For Al9Pt2 (P2_1/c), the biaxial strain in the (001) plane is sought at which the volume per atom equals 17.165 Å³, within 0.020 Å³. Calculations with PET-OMat-S, carried out in UPET 0.3.1, provide the answer. It should be understood that results can be obtained solely at 0, +0.75, +1.5 and +2.25 %.

The initial run is made at +0.75 %. It gives 16.874 Å³. At this stage the result is too low. It is known that stretching a crystal usually gives it more volume, and the search therefore moves to +2.25 %, where the value is 17.169 Å³. This result agrees with the target of 17.165 Å³ within the tolerance, and the search ends after two runs.